The runs below search 9 films that contain platinum for one with a net spin moment per atom of 0.51 μB, within 0.04 μB. Candidates are taken in turn, and each is calculated with LDA in VASP. Earlier calculations supply the density of states near the Fermi level of the candidates, and the table below gathers these values.

| candidate | crystal structure | film | DOS within 0.2 eV of the Fermi level (states/eV per atom) |
|---|---|---|---|
| FeNi2Pt(110) | Pmmm | 4.1 Å | 1.149 |
| Co2NiPt3(11-20) | – | 8 Å, Ni at the surface | 1.490 |
| CoPt(11-20) | R-3m | 9.3 Å | 1.302 |
| FeCo2Pt(010) | C2/m | 5.2 Å | 1.240 |
| FeCo2Pt3(11-20) | – | 8 Å, Fe at the surface | 1.263 |
| Mn5Ga3Pt2(110) | – | 9 Å, Pt at the surface | 0.721 |
| Co2Pt3Ir(11-20) | – | 8 Å, Ir at the surface | 1.524 |
| NiPt(10-10) | R-3m | 5.4 Å | 1.850 |
| Fe2Co3Pt(110) | – | 12 Å, Pt at the surface | 0.987 |

Earlier results for films that contain platinum show that those with a higher density of states near the Fermi level mostly have a smaller net spin moment per atom, and this guided the choice of candidates.

The search starts with Mn5Ga3Pt2(110), whose net spin moment per atom comes out at 1.43 μB.

To bring the value down, the search turns to Co2NiPt3(11-20), which has a higher density of states near the Fermi level of 1.490 states/eV per atom. Its result is 0.91 μB.

The result is too high. A crystal with a higher density of states near the Fermi level is chosen next, namely NiPt(10-10), with 1.850 states/eV per atom, and the calculation gives 0.52 μB.

This crystal is therefore the one the search was looking for, found after three runs.